# Finding a suitable electron affinity among films with (11-20) faces

One by one, 13 films with (11-20) faces are calculated with PBE+D3(BJ) in SIESTA, with the goal of finding an electron affinity of 4.221 eV within 0.040 eV. The structures used here had previously been relaxed with PBEsol.

Earlier calculations give the band gap of each candidate, as listed in the following table.

```json
[
  {"candidate": "Cd2AsBr(11-20)", "crystal structure": "P3m1", "film": "8.9 Å", "band gap (eV)": 0.973},
  {"candidate": "Cs2SnF6(11-20)", "crystal structure": "P-3m1", "film": "12.6 Å", "band gap (eV)": 5.087},
  {"candidate": "MgZnSeS(11-20)", "crystal structure": "R3m", "film": "10.0 Å", "band gap (eV)": 2.587},
  {"candidate": "Al4Ga2Sb3As3(11-20)", "crystal structure": "–", "film": "9 Å, As at the surface", "band gap (eV)": 0.852},
  {"candidate": "Al2GaSb3(11-20)", "crystal structure": "–", "film": "9 Å, Sb at the surface", "band gap (eV)": 0.698},
  {"candidate": "In2AsP(11-20)", "crystal structure": "R3m", "film": "4.2 Å", "band gap (eV)": 1.738},
  {"candidate": "GaAlAs2(11-20)", "crystal structure": "P3m1", "film": "8.0 Å", "band gap (eV)": 1.509},
  {"candidate": "Be2CdHgS4(11-20)", "crystal structure": "P3m1", "film": "5.6 Å", "band gap (eV)": 2.254},
  {"candidate": "GaInSb2(11-20)", "crystal structure": "P3m1", "film": "6.7 Å", "band gap (eV)": 0.543},
  {"candidate": "GaInN2(11-20)", "crystal structure": "P3m1", "film": "10.1 Å", "band gap (eV)": 0.851},
  {"candidate": "CdHg4Te4Se(11-20)", "crystal structure": "R3m", "film": "4.6 Å", "band gap (eV)": 1.796},
  {"candidate": "Ga2AsP(11-20)", "crystal structure": "P3m1", "film": "3.9 Å", "band gap (eV)": 1.926},
  {"candidate": "Al4Ga2Bi3Sb3(11-20)", "crystal structure": "–", "film": "9 Å, Bi at the surface", "band gap (eV)": 0.537}
]
```

For films with (11-20) faces, earlier results indicate that the electron affinity is mostly smaller where the band gap is larger. This relation helps in choosing which candidate to try. The first candidate is CdHg4Te4Se(11-20), and its electron affinity comes out as 3.270 eV. Since the value is too low, we move to a crystal with a smaller band gap, namely GaInSb2(11-20) at 0.543 eV. Its result is 4.210 eV. Since this result falls within the tolerance, this is the crystal that was sought, found after two runs.